**Finding a crystal with a set minimum direct gap among crystals that contain selenium**

Which of these 9 crystals that contain selenium has a minimum direct gap of 0.904 eV, within 0.040 eV? To answer that, the candidates were calculated one at a time with r2SCAN+D3(BJ) in GPAW 26.7.0.

What we did know from the start is the mean atomic mass of each crystal:

```
candidate          mean atomic mass (u)
Hf4TiSe10 (C2/m)                 103.44
W2MoSe2S4 (Cm)                    83.31
PtSnSe3S (Pm)                     97.13
Al6Se5S (Cm)                      49.07
GaSb3Te2SeS3 (Cm)                 86.54
ZrHfSe4 (P2/c)                    97.60
HfTeSe (P6_3mc)                  128.35
WMoSe3S (Pm)                      91.46
GaIn2Se3 (P1)                     89.38
```

Among crystals that contain selenium, a higher mean atomic mass has mostly gone with a smaller minimum direct gap in earlier results. I used that to guide the choice.

1. The first candidate is PtSnSe3S, and its minimum direct gap comes out at 1.012 eV.
2. This is more than the target, which points toward a higher mean atomic mass. Hf4TiSe10, with 103.44 u, gives 0.329 eV.
3. Drawing a straight line through the last two points, the target should lie near a mean atomic mass of 98.13 u. The closest remaining candidate is ZrHfSe4 at 97.60 u, which gives 0.889 eV.

ZrHfSe4 meets the target with 0.889 eV, after three runs.